The aim is to find, among 8 films that contain phosphorus, one with an electron affinity of 4.5 eV, to within 0.1 eV. Candidates are calculated one after another with HSE03, using VASP. All structures used here come from an earlier relaxation with r2SCAN. Here are the band gaps of all candidates, taken from earlier calculations.

```
candidate          crystal structure    film  band gap (eV)
AlSiP3(001)                     Pnma  12.1 Å          0.829
Al3GaInP5(11-20)                 R3m   5.9 Å          1.041
AlP(110)                 zinc blende   5.8 Å          0.938
AlGaPN(11-20)                   P3m1   3.5 Å          3.235
In5Sb3P2(100)                   Imm2   8.9 Å          1.435
Cd2PCl(11-20)                   P3m1   8.6 Å          1.461
AlGaIn3P5(11-20)                 R3m   4.0 Å          2.470
Ga5Sb2As2P(11-20)                R3m   8.2 Å          1.327
```

Earlier results for films that contain phosphorus show that those with a larger band gap mostly have a smaller electron affinity. This guides the choice of the next candidate.

We start with AlGaPN(11-20). Its electron affinity comes out as 2.8 eV. Since the value lies below the target, we take Ga5Sb2As2P(11-20), whose band gap is smaller at 1.327 eV. Its result is 3.8 eV. That is below the target, so the next candidate has a smaller band gap: AlSiP3(001), at 0.829 eV. It gives 4.5 eV. Since this lies within the tolerance, the search ends with this crystal.